Screening crystals of space group F-43m that contain antimony for a target formation energy

The question is which of 10 crystals of space group F-43m that contain antimony has a formation energy of -0.5701 eV/atom, to within 0.0700 eV/atom. The formation energy is calculated for one candidate at a time with r2SCAN in VASP. Below, for each candidate, is its mean atomic mass, which is known beforehand.

```
candidate,mean atomic mass (u)
AlGa6InSb8,95.9
KSrNbSbO6,43.7
In2AuSb,137.1
CsKAgSbCl6,61.4
InAuPdSb,135.0
Li2AuSb,83.2
Cu2AgSb,89.2
CsRbAgSbCl6,66.1
Cu2AuSb,111.5
CuAgPdSb,99.9
```

Among crystals of space group F-43m that contain antimony, a higher mean atomic mass has mostly gone with a higher formation energy in earlier results. The search uses this as a guide.

A first run on CuAgPdSb returns a formation energy of -0.0282 eV/atom.

As the result is above the target, the next candidate should have a lower mean atomic mass. Li2AuSb, at 83.2 u, comes out at -0.5884 eV/atom.

This crystal is the one sought, and the search ends.